Target: a Grüneisen parameter of 0.35, within 0.05, among 12 crystals that contain silicon. Each candidate is calculated in turn with PET-OMAD-S in UPET. The candidates and their formation energy, taken from earlier calculations:

| candidate | structure | formation energy (eV/atom) |
|---|---|---|
| Si3Sn5 | P-43m | 0.1278 |
| Si5Ge3 | P-4m2 | 0.0095 |
| SiGe3 | P-4m2 | 0.0089 |
| HfPtSi | half-Heusler | -1.0457 |
| Si5Sn3 | P-43m | 0.1319 |
| SiC | P6_3mc | -0.2714 |
| Mo3Si | Pm-3n | -0.3689 |
| BaSi2 | CdI2 type | -0.4122 |
| Ba2SrAl3Si3H3 | R3 | -0.4694 |
| SiC | wurtzite | -0.2676 |
| Ru4Si3Ge | R3 | -0.6069 |
| WMoSi4 | P4/mmm | -0.5210 |

Previous results for crystals that contain silicon indicate that a higher formation energy mostly comes with a smaller Grüneisen parameter. Candidates were chosen with this in mind.

HfPtSi is calculated first. Its Grüneisen parameter comes out as 1.75.

To bring the result down, SiGe3 is calculated next, with a higher formation energy of 0.0089 eV/atom. It gives 0.53.

Above target, so the next candidate has a higher formation energy: Si3Sn5 at 0.1278 eV/atom, giving 0.32.

The target of 0.35 is met by this crystal. The search is complete after three runs.